# Selecting crystals that contain indium by their band gap: a worked example

Goal: among 8 crystals that contain indium, find one whose band gap is 0.6 eV within 0.1 eV. Method: LDA calculations in CP2K 2026.2, one candidate after another. The crystal structures were relaxed beforehand with a different method, PBEsol.

The following table shows each candidate with its known mean atomic mass.

| candidate | structure | mean atomic mass (u) |
|---|---|---|
| Al4InBN6 | P3m1 | 26 |
| Al2GaInN4 | P4/mmm | 37 |
| InAlN2 | Pmn2_1 | 42 |
| GaInSbAs | P3m1 | 95 |
| Al3In2As5 | R3m | 69 |
| Y6AlInN8 | P-42m | 49 |
| Zr2InC | P6_3/mmc | 77 |
| YSc2In2N5 | R3m | 48 |

To decide which candidate to try, we use what is known about crystals that contain indium. Earlier results show that those with a higher mean atomic mass mostly have a smaller band gap.

We start with Al2GaInN4, which gives 0.9 eV. Too high. Following the rule of thumb, we pick Y6AlInN8, with a higher mean atomic mass of 49 u. The result is 0.6 eV. This crystal meets the target of 0.6 eV within the tolerance. The search ends here, after two runs.